GaIn3Se4 (I-42m): setting the density by share of In replaced by Al

For GaIn3Se4 (I-42m), runs with r2SCAN in VASP search for the share of In replaced by Al that brings the density to 4.0 g/cm³, within 0.1 g/cm³. Sampling is restricted to 0, 33.3, 66.7 and 100 %, with nothing in between.

At 0 %, the first run gives 5.6 g/cm³. Starting from an extreme setting gave a value that was too high. That leaves settings on one side only, and 66.7 % comes next, with a result of 4.6 g/cm³. That step went the right way but not far enough, so 100 % is next. It gives 4.1 g/cm³. The target of 4.0 g/cm³ is met within the tolerance, and the search is complete after three runs.

Below, the runs appear in the sequence in which they were carried out.

| share replaced (%) | density (g/cm³) |
|---|---|
| 0 | 5.6 |
| 66.7 | 4.6 |
| 100 | 4.1 |